The search covers 12 crystals of three elements. Goal: a mean nearest-neighbour distance of 2.7007 Å, within 0.0300 Å. Each candidate is run separately with PBE in the unnamed plane-wave code. Each candidate comes with a known mean atomic mass, as follows:

```
candidate              mean atomic mass (u)
Sr3Ti2O7 (I4/mmm)                      39.2
GdGa3O6 (R3)                           46.2
BiPO4 (I4_1/amd)                       50.7
SiPbC2 (P3m1)                          64.8
TiPtSn (half-Heusler)                 120.6
HfFeO3 (R-3)                           56.5
Mn2PdIr (P4/mmm)                      102.1
CoWP (Pnma)                            91.2
InPt5Si (P4/mmm)                      159.8
Zr3NbC4 (Pm-3m)                        51.8
ZnSiO3 (R-3)                           28.3
HfWO5 (I4mm)                           63.2
```

In earlier results on crystals of three elements, mean atomic masses and mean nearest-neighbour distances mostly rise together: a higher mean atomic mass, a larger mean nearest-neighbour distance. That guides the choice.

BiPO4 comes first, with a mean nearest-neighbour distance of 1.7119 Å.

Below target, so TiPtSn is chosen for its higher mean atomic mass of 120.6 u. It yields 2.6979 Å.

Done in two runs: this crystal is the one that was looked for.